The aim is to find the biaxial strain in its plane at which Bi2Te2S (single layer) has a mean nearest-neighbour distance of 3.04 Å, to within 0.01 Å. Runs are made with PBE+D4 in VASP. Only the following settings can be run: 0, +1, +2 and +4 %.

We start at 0 % and obtain 3.00 Å. So far the result is too low. From physics we know that stretching a crystal usually moves its atoms apart. Following that, the next run is at +2 %, which gives 3.02 Å. From the last two results, a straight line meets the target at roughly +4.0 %. The run at +4 %, the closest available, gives 3.04 Å. This is within the tolerance, so the search stops here.